Finding the strain along [010] under uniaxial stress that gives Nb4AsP3 (C2) a set transverse strain

VASP 6.6.1 calculations with PBE guide the search. The target is a transverse strain of 0.316 % for Nb4AsP3 (C2), within 0.060 %. We vary the strain along [010] under uniaxial stress. Our data set gives results at -2.4, -1.2, +1.2 and +2.4 % only.

We start at -2.4 %. The result is 0.619 %. Here a crystal that is stretched in one direction usually shrinks across it. Our result is too high, so +1.2 % is the sensible next step. It yields -0.311 %. Fit a straight line to the last two points. It predicts the target at about -1.2 %. At -1.2 %, the nearest setting, we obtain 0.307 %. That is close enough to 0.316 %, and we stop here after three runs.